For Li3Sb (Fm-3m), the question is which strain along [111] under uniaxial stress yields a Debye temperature of 363.2 K within 0.5 K. Calculations with PBEsol, carried out in Quantum ESPRESSO, provide the answer. No settings other than -2.25, -1.5, -0.75 and 0 % were considered in the runs.

At 0 %, the initial run returns 360.1 K.

Starting from an end setting, the search obtained a value below the target, so only settings on the opposite side remain under consideration. Of these, -0.75 % is taken next and gives 363.2 K.

That result is close enough to the target, so no further runs are needed. In total the search took two runs.